Among 12 crystals of space group Im-3m, we want one whose density is 6.92 g/cm³, within 0.20 g/cm³. The density is calculated for each candidate in turn, with PBE in VASP.

We already have the mean atomic mass for all candidates, as shown in the table.

```
candidate  mean atomic mass (u)
Li4Si                        11
Si4P                         29
In4Ru                       112
GaSn4                       109
Ge4I                         83
VH4                          11
NaY4Tl3                     124
Na4Bi                        60
AlCo3                        51
Li6Sn                        23
Hf4Ta                       179
SrTe7                       123
```

For crystals of space group Im-3m, earlier results point to a trend: the mean atomic mass and the density mostly rise together. So a higher mean atomic mass suggests a higher density, and we pick accordingly. We start with VH4. Its density is 2.65 g/cm³. Since the value is too low, we try Ge4I, which has a higher mean atomic mass of 83 u. Result: 4.77 g/cm³. We fell short, so the next pick has a higher mean atomic mass. That is SrTe7, with 123 u, giving 6.90 g/cm³. This is the crystal we were looking for, so the search stops after three runs.